### Finding the share of Al replaced by As at which AlAgO2 (P6_3/mmc) has the desired lattice parameter a

Calculations with PBEsol, run in the unnamed code, are used to find the share of Al replaced by As that gives AlAgO2 (P6_3/mmc) a lattice parameter a of 2.8927 Å within 0.0040 Å. Calculations are possible at 0, 5.56, 12.5 and 25 % and at no other settings.

The initial run at 12.5 % gives a value of 2.9236 Å. The result exceeds the target. To find which way to go, a further run is made at 25 %, which gives 2.9313 Å. Going the other way, to 5.56 %, gives 2.8997 Å. From a straight line through the last two points, about 1.3 % is expected to meet the target. The nearest setting is 0 %, and it gives 2.8816 Å. Result: no setting found. The target (2.8927 Å) lies between the values from 0 % and 5.56 %, two neighbouring settings, and both miss the tolerance. The closest value is 2.8997 Å, from 5.56 %. A linear estimate between them gives about 3.4 %.

The runs described above are tabulated here in chronological order.

| share replaced (%) | a (Å) |
|---|---|
| 12.5 | 2.9236 |
| 25 | 2.9313 |
| 5.56 | 2.8997 |
| 0 | 2.8816 |